Search over number of layers for a chosen minimum direct gap of SnSe2 (CdI2 type)

Search over number of layers for SnSe2 (CdI2 type): the minimum direct gap should come to 1.493 eV within 0.010 eV. Calculations: HSEsol, VASP 6.6.1. All geometries come from a prior relaxation with PBE+D3(BJ). Only the settings 1, 2, 3 and 4 layers are open for runs.

Run 1 at 2 layers yields 1.564 eV. This is too high, but one point gives no direction. Trying 4 layers, which gives 1.496 eV. That lies close enough to the target of 1.493 eV, and the search stops here after two runs.